We want to find the share of Mg replaced by Zn at which MgO (rock salt) has a maximum zone-centre vibration frequency of 497 cm⁻¹, give or take 5 cm⁻¹. The runs use PBE in the unnamed code. Keep in mind that calculations can be run only at 0, 25, 50, 75 and 100 %, so the answer has to be one of these settings.

The search begins at 50 %, with a result of 478 cm⁻¹. This is too low, and one run does not tell us which way to go, so a second run is made at 75 %. It gives 453 cm⁻¹.

Drawing a straight line through the last two results, we expect the target at about 31 %. The nearest setting we can use is 25 %, and it gives 500 cm⁻¹. This is within the tolerance, so the search ends here.